Setting the mean nearest-neighbour distance of Al2SbP (P-4m2) by varying the strain along [100] under uniaxial stress

The aim is a mean nearest-neighbour distance of 2.453 Å for Al2SbP (P-4m2), within 0.001 Å. The strain along [100] under uniaxial stress required is searched for with PBE+D3(BJ) in GPAW 26.7.0. No settings other than -2, -1, 0, +1 and +2 % were considered in the runs.

A first run at 0 % gives 2.465 Å. The result is too high, and stretching a crystal usually moves its atoms apart. The next setting is therefore -1 %, for which 2.459 Å is obtained.

A linear estimate from the last two runs places the target at about -2.0 %, so the nearest available setting, -2 %, is used. It gives 2.453 Å. The target is thus met within the tolerance after three runs.